### The Drude plasma energy of crystals of the CsCl type: a search for a given value

To identify which of 13 crystals of the CsCl type reaches a Drude plasma energy of 5.991 eV within 0.200 eV, the Drude plasma energy is calculated candidate by candidate with PBEsol as implemented in the unnamed code.

The following table lists the candidates together with their Fermi velocity, taken from earlier calculations.

| candidate | mean Fermi velocity (×10⁵ m/s) |
|---|---|
| BeNi | 4.303 |
| NbW | 8.422 |
| LuAu | 7.280 |
| WSi | 4.761 |
| NaSr | 6.045 |
| NiW | 3.158 |
| AlRu | 5.671 |
| TiCu | 2.829 |
| VRe | 5.359 |
| TiGa | 2.621 |
| TiAl | 2.723 |
| InGe | 12.387 |
| YRh | 4.911 |

Earlier results for crystals of the CsCl type show that those with a higher Fermi velocity mostly have a higher Drude plasma energy. This trend was used to guide the choice of candidates. The first candidate is TiCu, for which a Drude plasma energy of 4.224 eV is obtained. To raise the result, a crystal with a higher Fermi velocity is selected: VRe (5.359 ×10⁵ m/s). Its calculation yields 5.965 eV. This crystal is therefore the one that was sought, and the search was concluded after two runs.